Calculations with PBEsol in VASP were used to determine the biaxial strain in the (010) plane at which LaAsP2 (C2/m) attains a density of states near the Fermi level of 0.340 states/eV per atom, within 0.005 states/eV per atom. Within this study, runs can be made at -3, -1.5, 0, +1.5 and +3 % and at no other setting.

We started at 0 %, which gives 0.380 states/eV per atom. A second run at -1.5 %, made because the first value was too high and the direction not yet known, yields 0.360 states/eV per atom. A straight line through the last two runs reaches the target at about -3.0 %. The nearest available setting, -3 %, gives 0.342 states/eV per atom. The result agrees with the target of 0.340 states/eV per atom within the tolerance, so the search stopped here.